We look for the pressure at which the mean nearest-neighbour distance of Na2Se (antifluorite) reaches 2.893 Å, within 0.003 Å, using PBEsol in Quantum ESPRESSO. Runs can only be done at 0, 0.5, 1 and 2 GPa.

Starting at 0 GPa, the calculation yields 2.927 Å. The value so far is too high. Since pressure usually brings the atoms closer together, the next run uses 0.5 GPa, which gives 2.909 Å. Linearly, the last two runs point to about 0.94 GPa. Running at 1 GPa, the nearest available, yields 2.892 Å. The target of 2.893 Å is thus met within the tolerance after three runs.